### Screening crystals that contain silicon by minimum direct gap

Which of these 11 crystals that contain silicon has a minimum direct gap of 4.217 eV, within 0.200 eV? I calculate the minimum direct gap one candidate at a time, with LAK in VASP 6.6.1. The structures were relaxed beforehand with PBEsol.

I already have the mean atomic mass for each candidate. It is listed here:

| candidate | mean atomic mass (u) |
|---|---|
| Si7PbC8 (P3m1) | 31 |
| Si3Ge3N8 (R3) | 30 |
| SiSn (zinc blende) | 73 |
| Si2GeN4 (Pm) | 26 |
| Si5GeN8 (Pm) | 23 |
| Si3Ge2 (C2/m) | 46 |
| SiGeSn2O8 (Cmmm) | 39 |
| Si7Sn (R3m) | 39 |
| Hf2SiGeO8 (Cmm2) | 49 |
| SiO2 (C222_1) | 20 |
| Si5Ge6Sn (C2) | 58 |

I rely on a trend seen in earlier results for crystals that contain silicon: a higher mean atomic mass usually means a smaller minimum direct gap.

The first calculation, for Si3Ge2, gives 1.385 eV.

Below target. The next choice is Si5GeN8, with a lower mean atomic mass of 23 u, giving 5.180 eV.

The last two results, joined by a straight line, point to a mean atomic mass of about 29 u. I pick Si3Ge3N8, at 30 u, and get 4.096 eV.

This is the crystal I was looking for.